Search over thickness of a film with (010) faces for BaGa2As2 (P2_1/c): the mean nearest-neighbour distance should come to 2.61 Å within 0.01 Å. Calculations: PET-MAD-S 1.6, UPET 0.3.1. Runs are limited to 4.9, 9.9, 14.8 and 19.7 Å.

The first run, at 9.9 Å, gives 2.57 Å.

The value is below the target, and the direction is not yet known. Second run at 19.7 Å gives 2.61 Å. This meets the target within the tolerance, and no further runs are needed.